The question is which of 8 crystals that contain vanadium reaches a formation energy of −0.190 eV/atom, with a tolerance of 0.030 eV/atom. rev-vdW-DF2 calculations in VASP test one candidate at a time.

Each candidate's mean nearest-neighbour distance is known from earlier calculations and appears in the following table.

| candidate | mean nearest-neighbour distance (Å) |
|---|---|
| VReS4 (P-6m2) | 2.373 |
| VGaGe2 (R3m) | 2.715 |
| VReMo2S8 (Imm2) | 2.380 |
| VReTe2Se2 (P-6m2) | 2.609 |
| VTe2 (CdI2 type) | 2.694 |
| V2WMoSe8 (P-6m2) | 2.517 |
| V2WMoTe8 (P-6m2) | 2.717 |
| V2WMoS8 (P-6m2) | 2.381 |

For crystals that contain vanadium, earlier results show that the formation energy is mostly higher when the mean nearest-neighbour distance is larger, so the next candidate is chosen with that in mind. The search starts with VGaGe2, which gives 0.182 eV/atom. Since the value is too high, VReTe2Se2 follows, with its smaller mean nearest-neighbour distance of 2.609 Å. The result is −0.186 eV/atom. This crystal meets the target within the tolerance, which ends the search.